This study addressed the biaxial strain in the (100) plane required for a minimum direct gap of 1.286 eV in GeSe (Pnma), within 0.020 eV. The minimum direct gap was calculated with HSE06@PBE using GPAW 26.7.0. All calculations used structures previously relaxed with rev-vdW-DF2. Only the settings -2.4, -1.6, -0.8 and 0 % were available for the calculations.

We started at 0 % and obtained 1.418 eV.

With the first result too high at an end of the available range, all remaining candidates lay on a single side. −0.8 % was tried next and gave 1.283 eV. With this value within the tolerance, the search ended.